# Which biaxial strain in the (0001) plane gives NaBiS2 (R-3m) the desired minimum direct gap

We seek the biaxial strain in the (0001) plane that brings the minimum direct gap of NaBiS2 (R-3m) to 1.457 eV. The tolerance is 0.007 eV. Calculations use PBEsol in VASP 6.6.1. Calculations are available only at 0, +0.75, +1.5 and +2.25 %.

At 0 %, the result is 1.543 eV.

The search began at an end of the available settings. That result exceeds the target. The next candidate is +1.5 %, on the only side left. It yields 1.454 eV.

This is within the tolerance of the target, so the search stops.